### Volume per atom of RuO2 (rutile) as a function of biaxial strain in the (001) plane

We seek the biaxial strain in the (001) plane at which RuO2 (rutile) has a volume per atom of 10.27 Å³, to within 0.04 Å³. The volume per atom is calculated with PBEsol using the unnamed code. Consider only -3, -1.5, 0, +1.5 and +3 %, since runs at any other setting are not possible here.

Start with -1.5 %. The result is 10.08 Å³. With the value too low, the next setting is chosen on the side indicated by the fact that stretching a crystal usually gives it more volume. This is 0 %, and the result is 10.28 Å³. This meets the target: at 0 % the value is 10.28 Å³. The search took two runs.